## Finding the thickness of a film with (110) faces for a target net spin moment per atom in MnAl2Ni (P4/mmm)

The workflow varies the thickness of a film with (110) faces for MnAl2Ni (P4/mmm). It stops when the calculated net spin moment per atom is within 0.009 μB of 0.816 μB. All runs use PBE in VASP. Only the settings 4, 5.9, 7.9 and 9.9 Å are available for runs.

The first run is at 7.9 Å. It gives 0.678 μB. Since the value is too low, the setting has to change. Which way to change it is unknown after one run. The run at 9.9 Å gives 0.638 μB. The value moved further from the target. The setting is changed in the other direction, to 5.9 Å. There the value is 0.741 μB. The direction was right, but the step was too small. A run at 4 Å, further along, follows. The result is 0.816 μB. This meets the tolerance. The workflow ends the search.